In this exercise we ask at which biaxial strain in the (001) plane the density of CaO (rock salt) reaches 3.48 g/cm³, within 0.01 g/cm³. We answer the question with PBEsol+D4 calculations in the unnamed plane-wave code. The set of possible settings is fixed: runs can be made at 0, +1, +2 and +3 %, but not at any other value.

As a starting point we take +2 %, and the result is 3.37 g/cm³.

Since the value is too low and stretching a crystal usually lowers its density, there is no need to test settings on the other side. The next run, at 0 %, produces 3.48 g/cm³.

This lies within the tolerance of the target, so the search ends here.